Out of 10 crystals of space group P4/nmm that contain oxygen, one is sought whose minimum direct gap equals 0.89 eV within 0.10 eV. The minimum direct gap is computed candidate by candidate with r2SCAN in VASP.

The mean atomic mass of each candidate needs no new calculation. It is given in the table below.

```
candidate,mean atomic mass (u)
LaCuTeO,86.51
ZrSO,46.43
LaMnAsO,71.19
LaZnPO,62.82
Na2InH4ClO4,22.02
BiOF,81.33
LaCuSeO,74.36
Na2InH4IO4,29.64
Na2InH4BrO4,25.73
LaMnBiO,104.71
```

Among crystals of space group P4/nmm that contain oxygen, a higher mean atomic mass mostly goes with a smaller value of the minimum direct gap, according to earlier results. The search uses this relation.

1. Na2InH4BrO4 is calculated first. The result is 3.93 eV.
2. The result is above the target. Moving to a higher mean atomic mass leads to LaCuTeO, whose mean atomic mass is 86.51 u. The calculation gives 1.51 eV.
3. A linear estimate based on the two most recent results suggests a mean atomic mass of about 102.08 u. The nearest remaining crystal is LaMnBiO, whose mean atomic mass is 104.71 u. It gives 0.95 eV.

This crystal is therefore the one sought, and the search ends.